# How the maximum gap near the Fermi level of SiO2 (rutile) depends on share of Si replaced by Se

The question is at which share of Si replaced by Se the maximum gap near the Fermi level of SiO2 (rutile) reaches 4.40 eV, within 0.30 eV. I answered it with TASK calculations in VASP. The geometries come from an earlier relaxation with HSE06. That is not the method behind the values here. The runs are limited to 0, 6.25, 12.5 and 25 %.

I started at 12.5 %. That gives 3.69 eV. That lies below the target. A second run at 25 % was needed to find the direction. It gives 2.63 eV. Drawing a straight line through the last two points puts the target near 4.1 %. The nearest setting I can use is 6.25 %. It gives 4.47 eV. That is within the tolerance, so the search stops here.